The goal is to find, among 9 crystals of space group R-3, a crystal whose band gap is 4.503 eV to within 0.080 eV. The band gap was computed with LDA in Quantum ESPRESSO, candidate by candidate. From earlier calculations we already know the formation energy of every candidate:

| candidate | formation energy (eV/atom) |
|---|---|
| MgTiO3 | −3.3453 |
| Li2MoSnO6 | −2.2268 |
| LaI3 | −1.8332 |
| Li2TiMoO6 | −2.6885 |
| CaBe3O8 | −1.8262 |
| CdTiO3 | −2.5999 |
| La2GaInO6 | −2.9288 |
| Pd2PtTe6 | −0.3442 |
| La2MgHfO6 | −3.7128 |

For crystals of space group R-3, earlier results suggest that those with a higher formation energy mostly have a smaller band gap. That helps narrow down which candidate to try.

1. The first candidate is La2GaInO6, and its band gap comes out at 3.589 eV.
2. That's below the target. Next is La2MgHfO6, whose formation energy is lower at −3.7128 eV/atom, and it gives 4.448 eV.

It's within the tolerance, so this is the one. Total: two runs.